At which strain along [110] under uniaxial stress does CuPd (CsCl type) attain a transverse strain of −0.55 % within 0.07 %? I address this question with LDA in VASP. I could only run calculations at -2, -1, +1 and +2 %, so the answer is restricted to these settings.

A first calculation at +2 % results in −0.71 %. At this point my result was too low. It is known that a crystal that is stretched in one direction usually shrinks across it, so the next setting I chose was −1 %, and it yielded 0.41 %. The target lies between the results at −1 % and +2 %, so I run at +1 % next. This gives −0.36 %. The search ended without a match. Between the adjacent settings +1 % and +2 %, the result passes through −0.55 %, but neither run falls within the tolerance. Of the two, +2 % comes closest with −0.71 %. Interpolating linearly, I estimate that the target corresponds to about +1.5 %.